Calculations with SevenNet-0, run in SevenNet 0.13.0, are used to find the biaxial strain in the (001) plane that brings the density of KLaTiO4 (P4/nmm) to 4.773 g/cm³, allowing 0.006 g/cm³ either way. Any answer has to come from a short list, since runs are available at -1.6, -0.8, 0, +0.8 and +1.6 % and nowhere in between.

Starting at 0 %, we obtain 4.717 g/cm³. Because stretching a crystal usually lowers its density, a value that is too low points towards -0.8 %. Running that setting yields 4.747 g/cm³. If the last two results are joined by a straight line, the target lies at about -1.49 %. The nearest setting available, -1.6 %, gives 4.777 g/cm³. That is within the tolerance, so the search stops here.